At which pressure does Ni3Ge (Cu3Au type) have a lattice parameter a of 3.5230 Å? A deviation of up to 0.0030 Å is accepted. The search uses PBEsol calculations run in the unnamed code. The set of accessible settings is limited to 0, 4, 8 and 12 GPa.

At 8 GPa, the first run gives 3.4855 Å. Status: the value is too low. Known relation: pressure usually shortens the lattice parameters. Next setting: 4 GPa. Result: 3.5044 Å. A linear estimate from the last two runs gives about 0.1 GPa. The closest setting available is 0 GPa. The run there gives 3.5249 Å. This lies within the tolerance. The search ends after three runs.